Consider ScInO3 (R32). Calculations with PBE in GPAW 26.7.0 are used to find the biaxial strain in the (0001) plane at which its volume per atom equals 12.18 Å³, to within 0.03 Å³. Only the settings -4.5, -3, -1.5 and 0 % are open to calculation, so the search proceeds over this list alone.

Our first run is made at 0 %, and it gives 12.55 Å³. At this stage the value is too high. It is known that stretching a crystal usually gives it more volume, and so the setting −1.5 % should bring the value closer to the target. The run gives 12.35 Å³. If the last two results are joined by a straight line, the target falls at about −2.8 %. We calculate at −3 %, the available setting nearest to it, and get 12.16 Å³. That is close enough to 12.18 Å³ to meet the tolerance, and the search is therefore finished.